So we have 8 crystals of four elements to pick from. Target band gap: 5.49 eV, tolerance 0.20 eV. Calculations are r2SCAN in VASP, one crystal at a time. We didn't relax the structures in this step. They'd been relaxed with PBEsol before.

For each candidate we already know the mean atomic mass. Here it is:

```
candidate   structure  mean atomic mass (u)
Ni2PdIrSi4         Pm                    66
Ga2Sb2As3P        R3m                    80
MnCrGeP          P3m1                    53
LaYV2O6         P-3m1                    43
LiScZr2O6        C2/m                    33
ZrHfSi2O8       I-4m2                    38
LaTaSi2O8       I-4m2                    42
MgHg2Te2Se       Imm2                   127
```

We look at earlier results for crystals of four elements. Those with a higher mean atomic mass mostly show a smaller band gap. So we choose with that in mind.

First candidate: Ni2PdIrSi4. Result: 0.00 eV. Too low. So next we want a lower mean atomic mass. That's ZrHfSi2O8, at 38 u. It gives 5.40 eV. That matches 5.49 eV. This is the one. It took two runs.